### Target lattice parameter c of Cd2PCl (P3m1): scan over share of Cd replaced by Bi

We searched for the share of Cd replaced by Bi that brought the lattice parameter c of Cd2PCl (P3m1) to 7.379 Å, within 0.090 Å, using PBE+D3(BJ) calculations in VASP. Calculations were possible only at 0, 5.56, 8.33 and 16.67 %, so the search was restricted to these settings.

The search began with a run at 16.67 % and a result of 7.587 Å. The opening run sat at one end of the range of settings, and its result was too high. That left settings on one side only, and the run at 5.56 % that followed gave 7.012 Å. Since the target fell between the values at 5.56 % and 16.67 %, we chose 8.33 %, which lies between them, and obtained 7.124 Å. The search ended without a match. Between 8.33 % and 16.67 %, which are neighbours among the available settings, the result crossed 7.379 Å, yet neither value was close enough. Of the two, 16.67 % was closer with 7.587 Å. Interpolating linearly gave an estimate of about 12.9 %.